Task for Cu2ZnSnS4 (Ama2): tune the strain along [100] under uniaxial stress until the volume per atom hits 20.027 Å³, within 0.007 Å³. All runs use r2SCAN in VASP 6.6.1. The setup allows runs at 0, +0.8, +1.6 and +2.4 % and at no other settings.

First run at 0 %: 19.980 Å³. So far the value is too low, and stretching a crystal usually gives it more volume. This points to +0.8 % as the next setting. It gives 20.027 Å³. That is within the tolerance. The search takes two runs in total.